The aim of this series is to determine at which share of Ta replaced by Nb the formation energy of Ta2O5 (Cm) reaches -2.8386 eV/atom, within 0.0100 eV/atom. Calculations with r2SCAN in the unnamed code are used to answer this. Calculations can be carried out only at the following settings: 0, 16.7, 50, 83.3 and 100 %.

The initial run was made at 50 % and produced -2.9295 eV/atom. The value falls short of the target, but from one run it cannot be told which way to go. A second calculation at 0 % was carried out for this reason and yielded -3.0326 eV/atom.

A linear estimate from the last two results places the target at about 94 %. The run was made at 100 %, the closest setting available, and yielded -2.8359 eV/atom. With -2.8359 eV/atom at 100 %, the target has been met, after three runs.